At which biaxial strain in its plane does the mean nearest-neighbour distance of GeP (single layer) reach 2.355 Å, within 0.002 Å? We answer this with PBEsol calculations in GPAW 26.7.0. The available settings are -2.4, -1.2, 0, +1.2 and +2.4 %. Runs at any other setting are not possible.

Our first calculation is at 0 %. It yields 2.346 Å.

With the value too low, and knowing that stretching a crystal usually moves its atoms apart, we choose +2.4 %. This run gives 2.364 Å.

The linear estimate from the last two runs is about +1.2 %. The closest setting we can use is +1.2 %. There the result is 2.355 Å.

That is within the tolerance, so the search stops here.